## Adjusting the share of Mg replaced by Ni to obtain a chosen volume per atom for MgO (rock salt)

To find the share of Mg replaced by Ni at which MgO (rock salt) has a volume per atom of 9.483 Å³, within 0.020 Å³, a series of rigid-ion Morse calculations was run in LAMMPS 22 Jul 2025. Runs can be performed at 0, 25, 50 and 100 %, and at no settings in between.

The first run, at 100 %, gives 9.193 Å³. The opening run sat at one end of the available settings, and the value it produced was too low. The remaining candidates all lie on one side, so 50 % comes next. Its result is 9.356 Å³. A linear estimate from the last two results places the target near 11 %, so the next run is at 0 %, the closest available setting. It yields 9.530 Å³. From the last two runs, a linear estimate puts the target at about 14 %. The closest setting available is 25 %, and there the result is 9.441 Å³. Both neighbouring settings, 0 % and 25 %, miss the tolerance, although the target of 9.483 Å³ lies between their results. The search therefore reports 25 % as the closest, with 9.441 Å³. Interpolating linearly between the two results gives an estimate of about 13 %.

For reference, the runs described so far are listed below in the order of calculation.

| share replaced (%) | volume per atom (Å³) |
|---|---|
| 100 | 9.193 |
| 50 | 9.356 |
| 0 | 9.530 |
| 25 | 9.441 |